## Adjustment of biaxial strain in the (0001) plane to reach the required volume per atom of Ta2NbCo8Mo (P3m1)

Objective: find the biaxial strain in the (0001) plane at which the volume per atom of Ta2NbCo8Mo (P3m1) reaches 12.652 Å³, within 0.020 Å³. Method: PBE calculations in VASP. The set of permitted settings is 0, +0.8, +1.6 and +2.4 %. Runs outside this set are not possible.

Starting at 0 %, the calculation gives 12.531 Å³. Status: too low. Because stretching a crystal usually gives it more volume, the search moves to +1.6 %, which yields 12.782 Å³. A straight line through the last two runs reaches the target at about +0.77 %. The nearest available setting is +0.8 %, which gives 12.656 Å³. The result meets the target of 12.652 Å³ within tolerance. The search ends after three runs.